The question is which of 10 crystals of space group P-3m1 has a minimum direct gap of 1.14 eV. A tolerance of 0.10 eV is allowed. Each candidate is calculated one at a time with rev-vdW-DF2 in Quantum ESPRESSO. Below, each candidate appears with its known mean atomic mass.

| candidate | mean atomic mass (u) |
|---|---|
| Cd2Bi2Se5 | 115.29 |
| MgB2H8 | 4.91 |
| BeSe | 43.99 |
| Ga2TeSe | 86.50 |
| HC | 6.51 |
| GeSnS4 | 53.26 |
| In2SeS | 85.17 |
| Ga2SeS | 62.62 |
| ZrHf2S6 | 71.17 |
| Al2SeS | 41.25 |

Among crystals of space group P-3m1, a higher mean atomic mass mostly goes with a smaller minimum direct gap. Earlier results show this. We use it to pick the next candidate.

Cd2Bi2Se5 is calculated first. Its minimum direct gap is 0.28 eV. The result lies below the target. So we move to a lower mean atomic mass. Ga2TeSe, with 86.50 u, gives 0.37 eV. The value is too low. We choose ZrHf2S6, whose mean atomic mass is lower, at 71.17 u. It returns 1.47 eV. Draw a straight line through the last two points. It meets the target near a mean atomic mass of 75.77 u. In2SeS is closest, at 85.17 u, and yields 0.42 eV. Result: no crystal found. According to the rule that guided the search, the mean atomic mass should fall between 71.17 u and 85.17 u. The untried candidates all lie outside this range. The nearest value came from ZrHf2S6, with 1.47 eV. In total, four runs were made.